The question addressed here is what biaxial strain in the (001) plane gives SnO2 (rutile) a minimum direct gap of 0.81 eV, allowing a deviation of 0.01 eV. It is answered by calculations with PBEsol in Elk. Results can be obtained at 0, +1, +2 and +3 %, but not at intermediate or further settings.

A first calculation at 0 % gives a value of 0.89 eV.

The value from the first run, taken at an end of the range, was too high. Since the search cannot go further in that direction, it proceeds to +1 %, where the value is 0.81 eV. The search ends at +1 %, where the value of 0.81 eV meets the target. In total, two runs were needed.